The question here is which biaxial strain in the (0001) plane gives SiC (P-6m2) a band gap of 2.55 eV, to within 0.01 eV. Calculations with HSE06, run in VASP 6.6.1, are used to answer it. The structures used here had been relaxed beforehand with a different method, rev-vdW-DF2. The possible settings for a run are limited to -1.5, -1, -0.5 and 0 %, so the answer has to be found among these values.

The first run, at 0 %, gives 2.36 eV.

The starting setting was the most extreme one available, and the value it produced was too low. It follows that the answer must lie among the settings on one side only. The next step therefore takes -0.5 %, with the result 2.43 eV.

A linear estimate from the last two points puts the target near -1.36 %, so the run is made at -1.5 %, the closest setting available, and gives 2.55 eV.

That is within the tolerance, and no further run is needed.